We want the biaxial strain in the (001) plane at which Mg4SiSnO8 (F-43m) has a minimum direct gap of 3.46 eV, within 0.02 eV. To find it, runs are made with r2SCAN in VASP 6.6.1. All structures had first been relaxed with PBE, and the calculations were then done on them. A run may be requested at -1.5, 0, +1.5 and +3 %, but not at any other setting.

The search starts at 0 %. The result there is 3.70 eV.

The value is too high. A single run cannot tell us in which direction to move, so we try -1.5 % next, which gives 3.78 eV.

The direction was wrong, so we try +3 %, on the opposite side. The result is 3.46 eV.

This is within the tolerance of the target, and the search is complete.